Using LDA in SIESTA, we calculated the density of states near the Fermi level for one candidate at a time in order to find which of 11 crystals with the half-Heusler structure reaches 0.278 states/eV per atom within 0.060 states/eV per atom. Structural relaxation had been performed separately, using PBEsol, before the properties were calculated. The following table gives the known mean atomic mass of each candidate.

```
candidate  mean atomic mass (u)
CoPtSi                       94
VPtSi                        91
HfCoSi                       89
PtIrSi                      138
YAuPb                       164
AlCoPt                       94
AlCoNi                       48
MnNiSb                       78
NiPtSi                       94
YGaPb                       122
CoMoSi                       61
```

The selection relied on a trend seen in earlier results for crystals with the half-Heusler structure, in which a higher mean atomic mass usually accompanies a lower density of states near the Fermi level. The first candidate, NiPtSi, gave a density of states near the Fermi level of 0.513 states/eV per atom. With the result above the target, the search moved to YGaPb, whose mean atomic mass is higher at 122 u, and obtained 0.730 states/eV per atom. Contrary to the rule of thumb, the value for YGaPb lies further from the target, so the mean atomic mass is not all that matters. The search was continued. To lower the value, a candidate with a higher mean atomic mass was selected. PtIrSi, with 138 u, gave 0.297 states/eV per atom. This crystal thus satisfies the target of 0.278 states/eV per atom and concludes the search.